# Tuning the Fermi velocity of TiNbN2 (P4/mmm) through the strain along [001] under uniaxial stress

Which strain along [001] under uniaxial stress brings the Fermi velocity of TiNbN2 (P4/mmm) to 8.551 ×10⁵ m/s, within 0.005 ×10⁵ m/s? r2SCAN calculations in VASP 6.6.1 give the answer. The structures were relaxed beforehand with PBEsol, a different method. Calculations can be done at -0.5, 0, +0.5 and +1 % and at no other settings.

The search starts at -0.5 %, which gives 8.571 ×10⁵ m/s. Because the first run already sits at the end of the available range and its result is too high, the search continues on the one remaining side with 0 %, which yields 8.550 ×10⁵ m/s. This is within tolerance of the target, so the search ends.